Which of the crystals of space group Imm2 has the required formation energy

Using SevenNet at the SevenNet-l3i5 level, we looked for a crystal among 13 crystals of space group Imm2 whose formation energy is -1.416 eV/atom, within 0.070 eV/atom, one calculation at a time. The mean nearest-neighbour distance of each candidate is already known from earlier calculations:

| candidate | mean nearest-neighbour distance (Å) |
|---|---|
| AlGa2As2P | 2.418 |
| YScAlN3 | 2.160 |
| CrNiTe2 | 2.680 |
| Sn2Pb4Sb2O13 | 2.100 |
| Ag4Au4Sn | 2.923 |
| Ga3As2P | 2.414 |
| Mg7Te2Se2S3 | 2.553 |
| SiGe | 2.409 |
| BaSrRu2O6 | 2.138 |
| AlGaInP3 | 2.422 |
| Cd6SiGeO2 | 2.451 |
| NaTi2O4 | 1.964 |
| Zn3Se2S | 2.403 |

For crystals of space group Imm2, earlier results show that a larger mean nearest-neighbour distance mostly goes with a higher formation energy. The choice of candidate follows this.

For AlGaInP3, the first candidate, the formation energy is -0.422 eV/atom. Too high. A smaller mean nearest-neighbour distance should help, so Sn2Pb4Sb2O13 (2.100 Å) comes next, giving -1.450 eV/atom. This meets the target of -1.416 eV/atom, so it is the crystal in question.